### Which of the crystals that contain tin has the wanted maximum zone-centre phonon frequency without LO shift

One at a time, 10 crystals that contain tin are calculated with PET-OMat-S in UPET until one has a maximum zone-centre phonon frequency without LO shift of 676.36 cm⁻¹, within 20.00 cm⁻¹.

The bulk modulus of every candidate is already known from earlier calculations. The values are these.

```
candidate          bulk modulus (GPa)
CdSnTe3 (R3m)                      42
CuAuSn2 (P-6m2)                    71
SnPbSbN (P3m1)                     38
Si3Ge2SnC2 (Cmm2)                  93
Si5Sn3 (Pmm2)                      60
CdSnSbP (R3m)                      37
Zn2GeSnN4 (Pc)                    142
MgSnN2 (P3m1)                     111
Si7Ge8Sn (Pm)                      68
La2Ni2Sn (P4/mbm)                  67
```

Earlier results for crystals that contain tin show that those with a higher bulk modulus mostly have a higher maximum zone-centre phonon frequency without LO shift. This guides the choice here, though the rule is drawn from crystals that contain tin only. CdSnTe3 is calculated first and gives 149.06 cm⁻¹. Since the value is too low, Zn2GeSnN4 is chosen for its higher bulk modulus of 142 GPa. Its result is 682.76 cm⁻¹. This is the crystal that was looked for, so the search ends here.